Which of 11 crystals of three elements has a formation energy of −3.140 eV/atom, within 0.050 eV/atom? The formation energy is calculated with PBEsol in GPAW 26.7.0, one candidate at a time.

For all candidates, the mean atomic mass is known in advance:

| candidate | mean atomic mass (u) |
|---|---|
| Nb2MnGe (Ama2) | 78 |
| Ni4Cu5Pt (P4/mmm) | 75 |
| NaLi2Ga2 (I4/mmm) | 35 |
| InAu2Pd (P3m1) | 154 |
| MnZnO2 (P-6m2) | 38 |
| CdNiTe2 (R-3m) | 107 |
| ZnSiN2 (Pna2_1) | 30 |
| TiNbCo4 (F-43m) | 63 |
| NaSbS2 (C2/c) | 52 |
| Zn3MoN4 (Pmn2_1) | 44 |
| Mg3CdF8 (Pmmm) | 28 |

Among crystals of three elements, a higher mean atomic mass mostly goes with a higher formation energy, according to earlier results. We use this to choose the next candidate. We begin with TiNbCo4. Its formation energy comes out as −0.274 eV/atom. Since the value is too high, we choose Mg3CdF8, whose mean atomic mass is lower, at 28 u. Its result is −3.139 eV/atom. No further crystals need to be checked, since this one is within the tolerance of the target.